**Setting the minimum optical phonon frequency of ZrCo3B2 (P6/mmm) by varying the strain along [11-20] under uniaxial stress**

At what strain along [11-20] under uniaxial stress does the minimum optical phonon frequency of ZrCo3B2 (P6/mmm) reach 145.0 cm⁻¹, to within 0.3 cm⁻¹? We answer this with PET-OMAD-S calculations in UPET. Calculations are available only at -1, 0, +1 and +2 %, so the answer has to be one of these settings.

The search opens with a run at 0 %, which gives 141.4 cm⁻¹.

We are below the target, but one result is not enough to fix the direction. A run at +2 % gives 144.8 cm⁻¹. Since this is within the tolerance of the target value, the search is complete after two runs.